Which of these 11 films that contain nickel has a density of states near the Fermi level of 0.335 states/eV per atom, within 0.030 states/eV per atom? We calculate the density of states near the Fermi level one candidate at a time, using PBEsol in the unnamed plane-wave code. From earlier calculations, the mean nearest-neighbour distance of every candidate is known. It is listed below.

```
candidate          crystal structure                     film  mean nearest-neighbour distance (Å)
Y2Ni2Ge(100)                    Immm                    6.1 Å                                2.539
NiRuGe2(001)                    P2_1                   14.2 Å                                2.392
CoNiSiGe(010)                 P2_1/m                    9.7 Å                                2.252
CoNiSi2(001)                    P2_1                    8.8 Å                                2.289
Al6Co5Ni4Cu5(110)                  –  10 Å, Ni at the surface                                2.397
NiCu5(100)                      C2/m                    6.1 Å                                2.479
Ta2Ni3(100)                   P4/nmm                    4.7 Å                                2.489
Li4VNiO4F2(100)                    –   9 Å, Ni at the surface                                1.816
Ni4Pd(10-11)                    R-3m                    8.8 Å                                2.404
Al3CoNi2(10-10)                P-3m1                   17.5 Å                                2.420
Fe3CoNi3(100)                   Imm2                    6.2 Å                                2.383
```

Earlier results on films that contain nickel are used here. In that group, the density of states near the Fermi level is mostly higher where the mean nearest-neighbour distance is larger.

Start: Fe3CoNi3(100), with a density of states near the Fermi level of 1.166 states/eV per atom. The result is above target. We move to a smaller mean nearest-neighbour distance and pick Li4VNiO4F2(100) (1.816 Å). Result: 0.327 states/eV per atom. That matches the target of 0.335 states/eV per atom. This is the crystal sought.